Which of 11 crystals of four elements has an effective hole mass of 0.39 mₑ within 0.07 mₑ? The effective hole mass is calculated with TPSS in VASP 6.6.1, one candidate at a time. Before the calculations, each structure was relaxed with PBEsol.

The band gap of each candidate, known from earlier calculations, is listed below.

```
candidate          band gap (eV)
BaV2Ni2O8 (R-3)             1.43
Cd10Te8SeS (Pm)             0.60
Mg3Hg2SeS4 (R3m)            0.40
Y3Ga2InN6 (Cm)              1.62
KLiTa2O6 (R32)              2.65
AlGa3In2N6 (P31m)           1.22
ScAl2InO6 (R3)              3.62
Ca2TiGeN4 (I-4)             3.00
TiSnPb2O6 (P4mm)            1.73
Lu2TaNbO8 (P2)              3.62
GaB3P2N2 (P3m1)             0.60
```

Since earlier results for crystals of four elements show that a larger band gap mostly goes with a larger effective hole mass, the choice follows this trend.

First, Cd10Te8SeS is calculated, giving 0.19 mₑ. Since the result is too low, we turn to a larger band gap and take AlGa3In2N6 (1.22 eV). It gives 0.36 mₑ. This is the crystal sought, and the search ends.